This section determines the biaxial strain in the (001) plane required for Si2CO6 (C2) to reach a minimum direct gap of 6.23 eV within 0.01 eV. All runs were performed in ABINIT at the LDA level. All structures were relaxed beforehand with PBEsol, and these geometries were kept for the present calculations. Only the settings 0, +0.5, +1 and +1.5 % can be used for the runs.

The first run, at 0 %, gave 6.27 eV.

The first run was made at the extreme end of the available settings, and its result was too high. Only settings on one side therefore remain, and +0.5 % was taken next. It gave 6.23 eV.

The target of 6.23 eV is thereby met within the tolerance, and the search was stopped.